**Selecting among crystals of space group Cm by band gap**

Which of the 12 crystals of space group Cm has a band gap of 2.06 eV? A result within 0.10 eV is accepted, and the band gap is obtained for each candidate separately from HSE06 calculations in VASP. All structures used here had been relaxed beforehand, with PBEsol.

Below, each candidate is listed together with its known mean atomic mass.

```
candidate     mean atomic mass (u)
GeSn3Te2Se2                    105
ZrSiC2                          36
MgMnTe2                         84
Ba2SrCdSiGe4                    88
AlIn2AsP2                       66
GaInSbP                         84
Zn10TeSe8S                      72
Ga5As2P3                        59
ZnCd3Te4                       114
NbVWO8                          41
Sc3InO6                         35
Mg4TeSe3                        58
```

The selection is guided by earlier results for crystals of space group Cm, in which a higher mean atomic mass mostly accompanies a smaller band gap. For Sc3InO6, taken first, the band gap comes out as 5.32 eV. Since the result exceeds the target, the next candidate should have a higher mean atomic mass. Ba2SrCdSiGe4 is chosen (88 u), and 0.00 eV is obtained. Drawing a straight line through the two most recent results places the target near a mean atomic mass of 67 u. The candidate closest to this is AlIn2AsP2 (66 u), which yields 1.90 eV. From a linear estimate based on the last two results, the target should be met at a mean atomic mass near 64 u. The closest candidate left is Ga5As2P3, with 59 u, for which 2.10 eV is obtained. This crystal meets the target within the tolerance, and no further candidates are examined after four runs.